This memo tracks a search: for GeTe (single layer), what share of Te replaced by Se brings the band gap to 1.064 eV within 0.020 eV? Each run uses revPBE in VASP 6.6.1. The geometries were taken as relaxed with PBE, a different method from the one used for these results. We can run the calculations at 0, 37.5, 50, 75 and 100 % and at no other settings.

Starting point: 50 %, which gives 1.007 eV. This falls short of the target, but from one run the direction is unclear. A run at 75 % gives 1.075 eV. The search ends here, since this is within the tolerance. Total: two runs. Interpolated between runs, the setting for exactly 1.064 eV comes to about 71.0 %.